The question is which of 10 crystals that contain niobium has a band gap of 1.96 eV, within 0.08 eV. I calculate the band gap with r2SCAN in the unnamed code, one candidate at a time. Here is the shortest interatomic distance for each candidate, as known from earlier calculations.

| candidate | structure | shortest distance (Å) |
|---|---|---|
| KNbO3 | cubic perovskite | 2.00 |
| NbN | rock salt | 2.21 |
| NbP | I4_1md | 2.54 |
| LiNbSe2 | P6_3/mmc | 2.62 |
| NbSi2 | P6_222 | 2.56 |
| NbC | rock salt | 2.24 |
| NaNbO3 | cubic perovskite | 1.97 |
| KNbO3 | P4mm | 1.84 |
| Nb3Ru | Fm-3m | 2.79 |
| LiNbO3 | R3c | 1.88 |

I let earlier results for crystals that contain niobium guide the choice. In those, the band gap is mostly smaller where the shortest interatomic distance is larger.

1. The first candidate is NbN, with a band gap of 0.00 eV.
2. That is too low, so I take a crystal with a smaller shortest interatomic distance next: LiNbO3, whose shortest interatomic distance is 1.88 Å. It gives 4.01 eV.
3. The linear estimate from the last two results points to a shortest interatomic distance of about 2.05 Å. KNbO3 (cubic perovskite) is nearest among those left, with 2.00 Å, and comes out at 1.95 eV.

This lies within the tolerance, so the search ends with this crystal after three runs.